Picking a crystal by electron affinity among films that contain magnesium

Using CP2K 2026.2 with PBE, candidates from 11 films that contain magnesium are calculated one by one until the electron affinity matches 4.03 eV within 0.06 eV. Structures were not relaxed with the method used here but earlier, with PBEsol. The table below lists the band gap of every candidate, taken from earlier calculations.

```
candidate        crystal structure                     film  band gap (eV)
Mg3Cd2O5(010)                 Immm                    6.7 Å           1.65
MgAlInO4(11-20)                R3m                    8.2 Å           1.93
MgZnO2(010)                   C2/m                    7.5 Å           0.79
SrMgS2(001)                      –  10 Å, Sr at the surface           2.16
Mg2SnO4(010)                  Pbam                    9.8 Å           2.97
Mg5Se2S3(010)                   Cm                    6.1 Å           2.81
MgTiO3(0001)                   R-3                   18.5 Å           3.59
Mg4ZnO5(110)                  I4/m                    4.7 Å           1.83
CaMgTe2(11-20)                P3m1                    4.7 Å           2.23
Mg3Zn2HgO6(100)                 C2                    4.9 Å           1.47
MgTi2O5(001)                  Cmcm                   10.0 Å           2.21
```

For films that contain magnesium, the band gap and the electron affinity mostly move in opposite directions in earlier results, with a larger band gap going with a smaller electron affinity. The choice below follows this. First, Mg3Cd2O5(010) is calculated, giving 3.40 eV. The result is too low, so the search moves to a smaller band gap. For MgZnO2(010), with 0.79 eV, the value is 4.01 eV. That is within the tolerance, so this crystal is the answer, found after two runs.